There are 12 crystals that contain germanium to choose from. We want one whose effective electron mass is 0.50 mₑ, within 0.01 mₑ, and we calculate one candidate at a time with rev-vdW-DF2 in VASP. The minimum direct gap of each candidate has been calculated before. These results are collected below.

| candidate | minimum direct gap (eV) |
|---|---|
| YbGePCl (R3m) | 1.3 |
| GeSnCl4 (C2/m) | 2.5 |
| Ge7SnSe6S2 (Pm) | 0.8 |
| CaGeCl4 (P4/nmm) | 3.2 |
| GeSn2Se3S3 (Cm) | 0.5 |
| Mg2GePbO4 (Cm) | 1.9 |
| Ge3SnSe3S (R3m) | 0.4 |
| Ge2Sn2TeSeS2 (Pm) | 0.6 |
| Ge4SeS3 (Pm) | 1.2 |
| CdGe2Cl6 (P-3m1) | 2.7 |
| GeSnI2F2 (R-3m) | 2.0 |
| GeSnI2Br2 (R3m) | 1.7 |

For crystals that contain germanium, earlier results suggest a pattern. Where the minimum direct gap is larger, the effective electron mass is mostly larger as well. We let this guide the search. We begin with Ge7SnSe6S2. Its effective electron mass comes out as 0.24 mₑ. Too low. To bring the value up, we move to a larger minimum direct gap. The next candidate is CdGe2Cl6 with 2.7 eV, and it gives 0.48 mₑ. From the last two points, a straight line gives a minimum direct gap of about 2.9 eV for the target. We pick CaGeCl4, whose minimum direct gap of 3.2 eV is nearest, and obtain 0.67 mₑ. In all, three runs were made, and none produced the crystal we were after. The rule that steered the search, read together with these results, places the wanted minimum direct gap between 2.7 eV and 3.2 eV. No untried candidate has a value there. The closest was CdGe2Cl6, at 0.48 mₑ.